# Searching crystals of two elements for a given Grüneisen parameter

Target: a Grüneisen parameter of 0.71, within 0.05. Candidates: 14 crystals of two elements. Each is calculated in turn with PET-OMAD-S, using UPET.

The bulk modulus of each candidate is known from earlier calculations and listed below.

```
candidate   structure  bulk modulus (GPa)
RuSe2            Pa-3               144.0
Ni4W             I4/m               240.1
NbZn3      Cu3Au type               133.5
Ti2Ag          I4/mmm               104.1
TiMo             Cmmm               169.5
AlF3             R-3c                37.0
Ta3Nb           Fm-3m               168.6
MoSb          WC type               149.1
CoBi        NiAs type               114.6
Cr3Sn           Pm-3n               213.2
Ge5Sn           I-4m2                57.7
Ta3Mo           Fm-3m               193.7
NbSb2            C2/m               100.4
InNi        CsCl type               125.7
```

For crystals of two elements, a higher bulk modulus has mostly gone with a larger Grüneisen parameter in earlier results, and the choice follows this. For RuSe2, the first candidate, the Grüneisen parameter is 1.64. The result is above the target. A lower bulk modulus is needed, so Ge5Sn (57.7 GPa) comes next and gives 0.66. This matches the target of 0.71, so this crystal is the one sought. The search ends after two runs.